Target maximum zone-centre phonon frequency without LO shift search in crystals of space group I-4m2

Among 11 crystals of space group I-4m2, we look for a maximum zone-centre phonon frequency without LO shift of 638.36 cm⁻¹, to within 10.00 cm⁻¹, running PET-OMAD-S in UPET 0.3.1 for one candidate after another.

Listed below: the known mean atomic mass of all candidates.

<table>
<tr><th>candidate</th><th>mean atomic mass (u)</th></tr>
<tr><td>Ga2BP3</td><td>41</td></tr>
<tr><td>GaSb2AsP2</td><td>75</td></tr>
<tr><td>Al5BiSb4</td><td>83</td></tr>
<tr><td>Cd2PbSe3</td><td>111</td></tr>
<tr><td>Al2GaAs2N</td><td>48</td></tr>
<tr><td>MgHg2SeS2</td><td>95</td></tr>
<tr><td>AlIn2Sb2As</td><td>96</td></tr>
<tr><td>AlIn2AsN2</td><td>60</td></tr>
<tr><td>Mg4AsNCl2</td><td>32</td></tr>
<tr><td>SiGe5</td><td>65</td></tr>
<tr><td>KLiMgTe2</td><td>65</td></tr>
</table>

Earlier results for crystals of space group I-4m2 show that those with a higher mean atomic mass mostly have a lower maximum zone-centre phonon frequency without LO shift. This guides the choice. For Al2GaAs2N, the first candidate, the maximum zone-centre phonon frequency without LO shift is 458.96 cm⁻¹. With the value too low, Mg4AsNCl2 is tried next for its lower mean atomic mass of 32 u. Result: 629.72 cm⁻¹. After two runs, Mg4AsNCl2 gives 629.72 cm⁻¹, which meets the target of 638.36 cm⁻¹.